# Tuning the longitudinal speed of sound of CdTe (zinc blende) by share of Te replaced by Se

The aim is to find the share of Te replaced by Se that gives CdTe (zinc blende) a longitudinal speed of sound of 3.522 km/s, to within 0.020 km/s. Runs with PBE in VASP 6.6.1 settle the question. Runs are available only at the following settings: 0, 25, 50, 75 and 100 %.

Starting at 0 %, the calculation gives 3.143 km/s.

A first run at the edge of the range gave too low a value. There is nothing further out to try, so the search moves inward to 50 %, which yields 3.308 km/s.

Going the same way a bit further, the run at 75 % gives 3.419 km/s.

Drawing a straight line through the last two results puts the target near 98 %. The closest setting on offer is 100 %, and it gives 3.522 km/s.

That falls within the tolerance, which completes the search in four runs.